Runs at different values of the biaxial strain in the (001) plane were performed with SevenNet-l3i5 in SevenNet in order to bring the volume per atom of Ti4Co5Pt (P4/mmm) to 13.391 Å³, within 0.030 Å³. The settings accessible to the calculations are restricted to 0, +1, +2 and +3 %.

A first run at 0 % gives 13.208 Å³. It is known that stretching a crystal usually gives it more volume. With the value so far too low, +2 % was therefore calculated next, giving 13.454 Å³. As the results at 0 % and +2 % lie on opposite sides of the target, +1 % is tried next, yielding 13.323 Å³. Between the neighbouring settings +1 % and +2 %, the calculated values enclose the target of 13.391 Å³, yet neither is close enough to it. Of the two, +2 % is closer, giving 13.454 Å³. The target is estimated by linear interpolation to be reached near +1.5 %.